Searching among crystals of space group Pm for a given minimum direct gap

The task is to find, among 12 crystals of space group Pm, a crystal whose minimum direct gap is 1.14 eV within 0.05 eV. Each candidate is calculated in turn with HSE06@PBE, using GPAW. The crystal structures had been relaxed beforehand with PBE+D3(BJ). The mean atomic mass of each candidate is already known and is given in the table below.

| candidate | mean atomic mass (u) |
|---|---|
| Mo4TeSe4S3 | 77 |
| Sb3AsTe4Se2 | 111 |
| Mo4TeSeS6 | 65 |
| WMo3Se3S5 | 72 |
| Bi3SbTe5Se | 147 |
| WMo3Se4S4 | 76 |
| ZrHfSe3S3 | 75 |
| Mo4TeSe6S | 85 |
| GeSnSe2S2 | 69 |
| In8Se5S3 | 88 |
| Bi2SbAsTe5Se | 133 |
| NbAlAs2Br2 | 72 |

Previous results for crystals of space group Pm suggest that a higher mean atomic mass generally accompanies a smaller minimum direct gap. The choice of candidate is guided by this. The first candidate is WMo3Se3S5, whose minimum direct gap comes out at 1.72 eV. That is too high, so we turn to a crystal with a higher mean atomic mass: In8Se5S3, whose mean atomic mass is 88 u. It gives 1.18 eV. This is the crystal that meets the target of 1.14 eV, and we stop after two runs.